For CoPd (R-3m) we set out to find the strain along [0001] under uniaxial stress at which its volume per atom reaches 13.475 Å³, within 0.008 Å³, by calculation with PBE in VASP. Only the settings 0, +0.75, +1.5 and +2.25 % were available for runs, and no values between them have been computed.

We began at 0 % and obtained 13.361 Å³. Since stretching a crystal usually gives it more volume, and the value found so far was too low, the search shifted to +0.75 %, where the result was 13.416 Å³. Drawing a straight line through the two most recent results puts the target near +1.55 %. We therefore chose +1.5 %, which is as close as the settings allow, and found 13.472 Å³. That is close enough to the target of 13.475 Å³, and no further runs were needed.

To close this part of the report, the table below sets out each run in the order in which it was made.

```
strain (%)  volume per atom (Å³)
0                         13.361
0.75                      13.416
1.5                       13.472
```